Matching a target maximum zone-centre phonon frequency without LO shift within crystals that contain boron

Target: a maximum zone-centre phonon frequency without LO shift of 916 cm⁻¹, within 20 cm⁻¹. Candidates: 13 crystals that contain boron. Each is calculated in turn with PET-OMat-S in UPET.

Earlier calculations give the volume per atom for every candidate. The table lists them.

```
candidate   structure  volume per atom (Å³)
GaBSb2           P3m1                23.832
Al4GaBN6         P3m1                10.080
LaAu2B2        I4/mmm                16.102
AlInFe4B4        Cmmm                 9.795
YInBN3           I4mm                13.166
Sc3In4BN8        P3m1                14.389
BAsPN            P3m1                14.286
InB2AsP2        I-4m2                16.556
VB2            P6/mmm                 7.862
Ga2B2AsN3        Pmm2                12.494
Ga6BSb4As3        R3m                25.627
B2SbAs          P-4m2                16.157
Fe4B3            C2/c                 8.558
```

Guide for the search: earlier results for crystals that contain boron. In these, the maximum zone-centre phonon frequency without LO shift is mostly lower where the volume per atom is larger.

The first candidate is Fe4B3. Its maximum zone-centre phonon frequency without LO shift comes out as 745 cm⁻¹.

Too low. The next pick is VB2, whose volume per atom is smaller, at 7.862 Å³. It gives 912 cm⁻¹.

The tolerance is met. This crystal is the result of the search.